A target volume per atom among crystals of space group P422

The question here is which of 10 crystals of space group P422 has a volume per atom of 11.516 Å³, within 0.800 Å³. The volume per atom is calculated for one candidate at a time with MACE-MPA-0 in MACE 0.3.16. Each candidate's mean atomic mass is already known and serves as a guide. The values are listed below.

```
candidate,mean atomic mass (u)
Ta8B3C,124.34
HfTi2VO8,37.76
HfNbGe2O8,45.39
TaNbTe8,129.47
HfTi2GeO8,39.57
HfTi2MoO8,41.51
TiWTe8,125.25
ZrHfGe2O8,45.25
TaNbSe8,90.56
TaNbS8,53.03
```

Among crystals of space group P422, earlier results show that those with a higher mean atomic mass mostly have a larger volume per atom. This guides the choice of the next candidate.

For TiWTe8, the first crystal calculated, the volume per atom is 29.122 Å³. This is too high, so the next candidate should have a lower mean atomic mass. The choice is HfTi2GeO8, whose mean atomic mass is 39.57 u, and it gives 10.005 Å³. The linear estimate from the last two results is a mean atomic mass of about 46.34 u. Among those left, HfNbGe2O8 lies closest (45.39 u) and gives 10.255 Å³. With the last result too low, TaNbS8 is chosen next for its higher mean atomic mass of 53.03 u. Its calculation gives 19.155 Å³. With the results in hand, the search comes to an end without a crystal that fits. Both the guiding rule and the values so far indicate a mean atomic mass between 45.39 u and 53.03 u for the wanted crystal, but the untried candidates all fall outside that range. The best approach to 11.516 Å³ was HfNbGe2O8's, at 10.255 Å³.